Which of 16 crystals of space group Pmm2 has a minimum optical phonon frequency of 88.6 cm⁻¹, within 5.0 cm⁻¹, is examined here with r2SCAN in VASP 6.6.1, the minimum optical phonon frequency being calculated for one candidate at a time.

For each candidate, the volume per atom obtained in earlier calculations is given in the table below.

| candidate | volume per atom (Å³) |
|---|---|
| TaNb3P4 | 15.9 |
| AlGaPN | 15.1 |
| GeSn2C | 21.4 |
| Ca2TiSnO6 | 12.5 |
| In3BAs2P2 | 22.9 |
| Si2GeC | 15.5 |
| Al4As3P | 22.2 |
| Ga4BiAs3 | 24.8 |
| AlIn3As2P2 | 25.6 |
| Al4SbAs2P | 23.7 |
| MgHgTeSe | 31.1 |
| In3As2P | 27.5 |
| Si7Ge | 20.4 |
| ScCuSO | 14.8 |
| ScAl3N4 | 11.4 |
| WMoN2 | 10.1 |

For crystals of space group Pmm2, it is known from earlier results that the minimum optical phonon frequency is mostly lower where the volume per atom is larger. This relation served as a guide in the search. A value of 189.0 cm⁻¹ is found for the first candidate, ScAl3N4. To lower the result, a crystal with a larger volume per atom is selected: Ga4BiAs3 (24.8 Å³). Its calculation yields 46.4 cm⁻¹. From a straight line through the last two points, the target is expected near a volume per atom of 20.8 Å³. Among those remaining, Si7Ge (20.4 Å³) is nearest, and its calculation gives 112.4 cm⁻¹. A linear estimate from the two most recent results suggests a volume per atom of roughly 22.0 Å³. The closest candidate left is Al4As3P, at 22.2 Å³, which yields 91.6 cm⁻¹. This crystal is therefore the one that was sought, and the search was concluded after four runs.